### Finding the biaxial strain in the (0001) plane that gives GaN (wurtzite) a chosen maximum zone-centre phonon frequency without LO shift

The task is to find the biaxial strain in the (0001) plane at which GaN (wurtzite) has a maximum zone-centre phonon frequency without LO shift of 703.2 cm⁻¹, within 2.0 cm⁻¹, using PET-MAD-S 1.6 in UPET. Calculations are available only at -2, -1, 0, +1 and +2 %.

The first run, at 0 %, gives 682.0 cm⁻¹.

The result lies below the target, and one run cannot tell which way to move. Trying -1 % gives 690.5 cm⁻¹.

Through the last two results, a straight line meets the target at about -2.5 %, so the next run is at -2 %. It gives 702.9 cm⁻¹.

The result is within the tolerance, and no further run is needed.